Among 8 crystals of space group Pm-3m, I looked for one with a density of 5.8 g/cm³, within 0.2 g/cm³, calculating one at a time with HSE06 in VASP. Below is the mean atomic mass of each candidate, which was known beforehand.

| candidate | mean atomic mass (u) |
|---|---|
| Sb | 121.76 |
| Ge | 72.63 |
| Al | 26.98 |
| CaB6 | 14.99 |
| B | 10.81 |
| Ga | 69.72 |
| Ba | 137.33 |
| Nb | 92.91 |

To choose, I relied on what earlier results show for crystals of space group Pm-3m: where the mean atomic mass is higher, the density is mostly higher too. I started with B, which gave 2.7 g/cm³. Too low, so I picked Ge, whose mean atomic mass of 72.63 u is higher. Its result was 6.2 g/cm³. A straight line through the last two results puts the target at a mean atomic mass of about 65.56 u. Of the candidates left, Ga comes nearest (69.72 u), and it gave 5.9 g/cm³. Since this is within the tolerance, this crystal is the answer, found after three runs.